Finding the biaxial strain in the (001) plane that sets the in-plane stress of RuSb2 (Pnnm)

This search looks for the biaxial strain in the (001) plane at which the in-plane stress of RuSb2 (Pnnm) comes to −6.0 GPa, within 0.6 GPa. Each run uses rev-vdW-DF2 in CP2K 2026.2. Only the values -2, -1, +1 and +2 % can be sampled in the calculations.

At +2 %, the first run gives 5.3 GPa. The value is too high at this point. We moved to +1 %, since more stretching needs more tensile stress. The new value is 2.8 GPa. From a straight line through the last two points, the target lies at about −2.5 %. The run at −2 % gives −6.3 GPa. This value is close enough to the target. The search is complete after three runs.